This section traces a search for the pressure at which the lattice parameter c of AlGaIn2O6 (R3) equals 13.4023 Å, within 0.0200 Å, based on PBE calculations performed in VASP. No settings other than 0, 2.5, 5, 7.5 and 10 GPa were considered in the runs.

The first run, at 0 GPa, gives 13.7959 Å. The current value is too high, and the physics offers a clear guide here: pressure usually shortens the lattice parameters. Following this, the search turns to 5 GPa, where the value is 13.5910 Å.

From a linear estimate based on the last two runs, the target should lie near 9.6 GPa. A run at the nearest available setting, 10 GPa, gives 13.4009 Å. This meets the target of 13.4023 Å within the tolerance, which concludes the search after three runs.